Among 14 crystals of space group P-6m2, one with a phonon-limited resistivity at 300 K of 18.00 μΩ cm, within 1.00 μΩ cm, is sought. Candidates are calculated one at a time with PBEsol in the unnamed code.

From earlier calculations, the Drude plasma energy of every candidate is already known.

\begin{tabular}{lr}
\hline
candidate & Drude plasma energy (eV) \\
\hline
Pd3Pt & 6.1 \\
ZrMoC2 & 3.2 \\
VRuGe & 5.2 \\
ZrVC2 & 3.6 \\
NbMo2CN2 & 4.2 \\
Mo2AsN & 5.1 \\
In2Ni3Pd & 3.7 \\
Ti2CN & 4.3 \\
Sr2NiCuP2 & 3.5 \\
PtRu5 & 7.2 \\
V2CN & 5.2 \\
PtRh3 & 7.4 \\
Sr2NiCuSb2 & 3.2 \\
Sr2NiCuAs2 & 3.3 \\
\hline
\end{tabular}

Among crystals of space group P-6m2, a higher Drude plasma energy mostly goes with a lower phonon-limited resistivity at 300 K, according to earlier results. The choice of candidate follows this.

Calculated first, Sr2NiCuP2 gives a phonon-limited resistivity at 300 K of 20.06 μΩ cm. That is too high, so a crystal with a higher Drude plasma energy comes next: In2Ni3Pd, with 3.7 eV. It gives 50.30 μΩ cm. The result for In2Ni3Pd moved away from the target, against the rule of thumb, so Drude plasma energy is not all that counts. The search goes on. Since the value is too high, PtRh3 follows, with its higher Drude plasma energy of 7.4 eV. The result is 12.06 μΩ cm. By a straight line through the last two results, the target lies at a Drude plasma energy of roughly 6.8 eV. Next is PtRu5 (7.2 eV), with a result of 10.04 μΩ cm. With PtRu5, the result moves away from the target despite its Drude plasma energy. The rule of thumb is only a guide, and the search continues. Since the value is too low, Pd3Pt follows, with its lower Drude plasma energy of 6.1 eV. The result is 18.13 μΩ cm. This crystal is the one that was looked for, so the search ends here.